# Search over biaxial strain in the (001) plane for a chosen mean nearest-neighbour distance of ZnIn2Se4 (I-4)

The target was a mean nearest-neighbour distance of 2.5062 Å for ZnIn2Se4 (I-4), within 0.0005 Å, reached by varying the biaxial strain in the (001) plane. The calculations used PBEsol in VASP 6.6.1. Runs were possible only at 0, +0.75, +1.5 and +2.25 %.

A first calculation at 0 % returned 2.5027 Å.

It is known that stretching a crystal usually moves its atoms apart. Because the current value was too low, +1.5 % was chosen next. It gave 2.5097 Å.

A straight line through the last two runs reached the target at about +0.75 %. The nearest available setting, +0.75 %, gave 2.5062 Å.

That met the target of 2.5062 Å within the tolerance, which closed the search.